Screening crystals of four elements for a target mean nearest-neighbour distance

The question is which of 11 crystals of four elements has a mean nearest-neighbour distance of 2.51 Å, within 0.02 Å. I calculate the mean nearest-neighbour distance for one candidate at a time with MACE-MPA-0 in MACE.

For every candidate I already have the mean atomic mass:

| candidate | mean atomic mass (u) |
|---|---|
| Au4SiPbSb4 (Amm2) | 151 |
| GaInAg2S4 (I-4) | 66 |
| InAuSeS (I2_12_12_1) | 106 |
| BaGaSnH (P3m1) | 82 |
| TiSnPb2O6 (Pm) | 68 |
| CdHgPBr (Pmm2) | 106 |
| HfSi2SnO8 (Cmmm) | 40 |
| ScCu2PS2 (I4/mmm) | 45 |
| AlSb3As2P2 (Pm) | 76 |
| YTlSn2O6 (I-42m) | 63 |
| MnFe7Ni5Pt (P4mm) | 67 |

Among crystals of four elements, a higher mean atomic mass has mostly gone with a larger mean nearest-neighbour distance in earlier results. I let this guide my choice.

I begin with Au4SiPbSb4 and obtain a mean nearest-neighbour distance of 2.67 Å. The last value is too high. I continue with InAuSeS, whose mean atomic mass of 106 u is lower, and get 2.51 Å. The result is close enough to 2.51 Å, so this crystal is my answer.